At what biaxial strain in the (0001) plane is the density of GaIn3Se3S (P3m1) equal to 4.973 g/cm³, within 0.010 g/cm³? We settle this with PBE+D3(BJ) calculations in VASP. Only the settings -1.5, 0, +1.5 and +3 % can actually be computed here.

The first run, at 0 %, gives 5.170 g/cm³. So far the result is too high. We know that stretching a crystal usually lowers its density. That points us to +1.5 %, and this run gives 5.066 g/cm³. A linear estimate from the last two points puts the target near +2.8 %, so we run at +3 %, the closest setting, and get 4.980 g/cm³. This lands close enough to 4.973 g/cm³, and we stop.